It is to be determined which of 14 crystals that contain nitrogen reaches a minimum direct gap of 1.365 eV, with a tolerance of 0.100 eV. The calculations are run one candidate at a time in VASP, with HSE06. The crystal structures had been relaxed with r2SCAN+rVV10 before these calculations.

The table below gives the known mean atomic mass of every candidate.

| candidate | mean atomic mass (u) |
|---|---|
| InBN2 (P-6m2) | 38.41 |
| GaBPN (Pmm2) | 31.38 |
| B3PN2 (R32) | 15.24 |
| ScBN2 (Pmm2) | 20.95 |
| CuAgC4N6 (Amm2) | 25.29 |
| Al2PN (Amm2) | 24.74 |
| AlB2N3 (C2/m) | 15.10 |
| GaB2N3 (C2/m) | 22.23 |
| Al2B2PN3 (P-6m2) | 18.57 |
| B2PN (Amm2) | 16.65 |
| Ga2PN (Amm2) | 46.11 |
| GaBN2 (Pmm2) | 27.14 |
| B4PN3 (Amm2) | 14.53 |
| CuAgSi4N6 (P-6m2) | 30.65 |

The candidates were chosen with the help of a trend seen in earlier results for crystals that contain nitrogen: where the mean atomic mass is higher, the minimum direct gap is mostly smaller.

GaB2N3 is calculated first, and its minimum direct gap comes out as 3.910 eV. The value lies above the target, and a candidate with a higher mean atomic mass is taken: Ga2PN (46.11 u), which gives 0.828 eV. Fitting a straight line to the last two results gives a mean atomic mass of about 41.95 u. So InBN2 is next, at 38.41 u. Its result is 0.544 eV. For InBN2, the value moved away from the target, contrary to the rule of thumb. The mean atomic mass is therefore not the only factor, and the search goes on. With the result below the target, CuAgSi4N6 is calculated next, as its mean atomic mass of 30.65 u is lower. This yields 1.395 eV. This crystal is therefore the one that was sought, and the search ends after four runs.